Finding the biaxial strain in the (100) plane that gives BaZr2PbO6 (Amm2) a chosen minimum direct gap

At which biaxial strain in the (100) plane does the minimum direct gap of BaZr2PbO6 (Amm2) reach 6.354 eV, to within 0.010 eV? Calculations with GLLB-SC in GPAW are used to find out. The calculations use structures that had previously been relaxed with PBEsol. Calculations can be run only at the following settings: -3, -2, -1 and 0 %.

At 0 %, the starting point, the result is 6.396 eV. With the first setting already at the limit of the range and its result too high, every remaining candidate lies on one side. Next in line is -2 %, with a result of 6.245 eV. From the last two runs, a linear estimate places the target near -0.6 %. The run at -1 %, the nearest available, yields 6.360 eV. The value lies inside the tolerance, so the search finishes with three runs.